The task: find the biaxial strain in the (001) plane at which MgCu2SiS4 (I-42m) has a band gap of 2.27 eV, within 0.01 eV. We calculate with mBEEF in VASP. Here the calculation accepts only a few settings, namely 0, +0.75, +1.5 and +2.25 %.

We begin at +0.75 %, which gives 2.32 eV. The result is above the target. To find the direction, we run at +1.5 % as well, and obtain 2.27 eV. This is within the tolerance, so the search stops here.